This search runs through 13 crystals that contain selenium, one calculation at a time, until one has a density of 5.942 g/cm³, within 0.100 g/cm³. All calculations use r2SCAN+D3(BJ) in VASP. The mean atomic mass needs no new calculation, since it is known for every candidate. Here it is.

\begin{tabular}{lr}
\hline
candidate & mean atomic mass (u) \\
\hline
Ga8Te4Se3S (P3m1) & 83.57 \\
PtSn3Se2S6 (Cm) & 75.13 \\
CdSe (P6\_3/mmc) & 95.69 \\
K2Se (antifluorite) & 52.39 \\
Sb8Se9 (R-3m) & 99.11 \\
ZrSnSe2S2 (P3m1) & 72.00 \\
Sb4Se3S3 (Pmn2\_1) & 82.01 \\
GeSn3Se8 (P2/m) & 88.38 \\
ZrHf3Se8 (C2/m) & 104.87 \\
VSn2Se6 (R-3) & 84.69 \\
P8Se11O (P1) & 56.62 \\
RbMg2AsSe (I-4m2) & 57.59 \\
Ga4TeSeS2 (P3m1) & 68.70 \\
\hline
\end{tabular}

The choice of candidates is guided by what earlier results show for crystals that contain selenium: a higher mean atomic mass usually comes with a higher density.

First in line is PtSn3Se2S6, with a result of 5.500 g/cm³.

This is too low, so the next candidate should have a higher mean atomic mass: Sb4Se3S3, with 82.01 u. It gives 5.219 g/cm³.

Contrary to what the mean atomic mass suggested, Sb4Se3S3 takes the result further from the target. The rule of thumb has its limits, and we carry on. Since the value falls short, the search moves to GeSn3Se8, whose mean atomic mass of 88.38 u is higher. It gives 5.764 g/cm³.

Following a straight line through the latest pair of results gives a mean atomic mass of about 90.46 u. At 95.69 u, CdSe is the closest candidate left, and it gives 5.862 g/cm³.

The target of 5.942 g/cm³ has now been reached closely enough, and this crystal ends the search after four runs.